# Crystals that contain tungsten screened for a target density of states near the Fermi level

We search 11 crystals that contain tungsten for one whose density of states near the Fermi level equals 0.343 states/eV per atom within 0.020 states/eV per atom. Each candidate requires a calculation with LDA, carried out in FLEUR MaX-R8.1. All structures were first relaxed with PBEsol, and the calculations were then performed on them. Each candidate's mean atomic mass is available beforehand and is shown in the table.

```
candidate  structure  mean atomic mass (u)
MnFeW4B4        P4/m                    89
NbCrWN3         Imm2                    62
Ta2PtW        P4/mmm                   185
WGe2          I4/mmm                   110
WMo2       CdI2 type                   125
ZrWSi3Ge        Amm2                    72
WO2         P4_2/mnm                    72
WMo4            R-3m                   114
AlWCN           P3m1                    59
TaW2Mo        P4/mmm                   161
WMo3            Cmmm                   118
```

In earlier results for crystals that contain tungsten, the mean atomic mass and the density of states near the Fermi level mostly rise together: a higher mean atomic mass goes with a higher density of states near the Fermi level. This is used to select the next candidate.

The search opens with AlWCN. Its density of states near the Fermi level is 0.242 states/eV per atom. This is too low, so a crystal with a higher mean atomic mass is chosen next: ZrWSi3Ge, with a mean atomic mass of 72 u. It gives 0.351 states/eV per atom. This crystal is therefore the one that was sought, and the search ends here.